**Which of the films with (010) faces that contain silicon has the wanted work function**

Here's a search through 8 films with (010) faces that contain silicon for a work function of 3.586 eV (tolerance 0.040 eV). Each work function is a PBE calculation in GPAW, done one candidate at a time. Earlier calculations give the following mean nearest-neighbour distance for the candidates:

```
candidate        crystal structure                     film  mean nearest-neighbour distance (Å)
TiSi(010)                        –  13 Å, Ti at the surface                               2.6350
TiTaSi2(010)                  Immm                    6.8 Å                               2.5862
TaIrSi(010)                   Pnma                    3.8 Å                               2.5282
Ni2SiGe(010)                Pmc2_1                   11.5 Å                               2.3065
La2Ni2SiC3(010)                  –   9 Å, Si at the surface                               1.9784
WMoSi4(010)                   Cmmm                   15.7 Å                               2.5777
Ti2GaSi(010)                Pmc2_1                   10.2 Å                               2.5581
BaScSiGe(010)                 Amm2                    8.5 Å                               2.7532
```

What helps here is that, in earlier results for films with (010) faces that contain silicon, a larger mean nearest-neighbour distance has mostly come with a smaller work function. So the mean nearest-neighbour distance can guide which one to check.

First up: Ti2GaSi(010), with a work function of 4.232 eV.

Since the result is above the target, I picked a crystal with a larger mean nearest-neighbour distance, BaScSiGe(010) with 2.7532 Å, and got 3.317 eV.

From the last two results, a linear estimate gives a mean nearest-neighbour distance of about 2.6958 Å. Of the remaining crystals, TiSi(010) is nearest with 2.6350 Å. Its result is 3.567 eV.

This one meets the target of 3.586 eV, so the search ends here after three runs.